Among 10 crystals of space group R-3m, I look for a volume per atom of 9.7 Å³ within 0.6 Å³. Each candidate is calculated in turn with r2SCAN+D3(BJ) in the unnamed code. For guidance, the table below gives the known mean atomic mass of each candidate.

```
candidate	mean atomic mass (u)
Nb5CN4	53
ZnGa2S4	48
CdCN2	38
GaAlN2	31
MgAl2Se4	56
Mg3Zn2O5	28
MgGa2Se4	69
Sn3TeSe8	93
Ga2S3	47
SnSb2O4	61
```

Since earlier results for crystals of space group R-3m mostly pair a higher mean atomic mass with a larger volume per atom, I use the mean atomic mass to pick which candidate to try.

I start with MgAl2Se4, whose volume per atom comes out as 23.8 Å³. The value lies above the target, so I select Mg3Zn2O5, with a lower mean atomic mass of 28 u. I find 9.3 Å³. I find the target of 9.7 Å³ met by Mg3Zn2O5, with 9.3 Å³, after two runs.